## Selection of a crystal by mean nearest-neighbour distance from crystals that contain lead

The task was to identify which of 12 crystals that contain lead has a mean nearest-neighbour distance of 2.159 Å within 0.030 Å. The mean nearest-neighbour distance was computed successively for individual candidates with rev-vdW-DF2 in VASP 6.6.1. For all candidates, the mean atomic mass is known in advance, as listed below.

| candidate | structure | mean atomic mass (u) |
|---|---|---|
| HgPb3Te4 | R3m | 166.6 |
| ZrPbSeS2 | Pm | 88.3 |
| TiSnPbC | P3m1 | 96.4 |
| Si5Ge3PbC3 | P3m1 | 50.1 |
| CdPbO2 | P4mm | 87.9 |
| ZnCdPbO3 | P4mm | 72.2 |
| Sn5PbO6 | P4mm | 74.7 |
| PbC11 | P-6m2 | 28.3 |
| Mg2Pb2Te2SeS | P4mm | 103.7 |
| PbTiO3 | cubic perovskite | 60.6 |
| Pb2TeS | Pmmm | 143.5 |
| Cu2HgPbTe4 | I-42m | 130.7 |

Among crystals that contain lead, a higher mean atomic mass has mostly been found together with a larger mean nearest-neighbour distance in earlier results, and the selection of candidates was guided accordingly.

1. The search started with Sn5PbO6, whose mean nearest-neighbour distance comes out as 2.249 Å.
2. Since the result is too high, PbTiO3, whose mean atomic mass is lower at 60.6 u, was calculated next, giving 2.136 Å.

This agrees with the target of 2.159 Å within the tolerance, so this crystal is the one sought, identified after two runs.